### Search for the pressure that gives Ga2Pt (antifluorite) a target Fermi velocity

At which pressure does Ga2Pt (antifluorite) have a Fermi velocity of 11.155 ×10⁵ m/s? A deviation of up to 0.030 ×10⁵ m/s is accepted. The search uses PBEsol calculations run in the unnamed code. The set of accessible settings is limited to 0, 2, 4 and 6 GPa.

The first run is made at 0 GPa. It gives 10.624 ×10⁵ m/s. Step one took the extreme setting. The value came out too low. This leaves settings on a single side. 2 GPa is chosen next. The result is 10.843 ×10⁵ m/s. The last two results define a straight line. It meets the target near 4.8 GPa. The next run is at 4 GPa, the nearest available setting, and gives 11.019 ×10⁵ m/s. A straight line through the last two runs reaches the target at about 5.5 GPa. The nearest available setting is 6 GPa. It gives 11.136 ×10⁵ m/s. This value is within the tolerance around the target of 11.155 ×10⁵ m/s. The search is complete after four runs.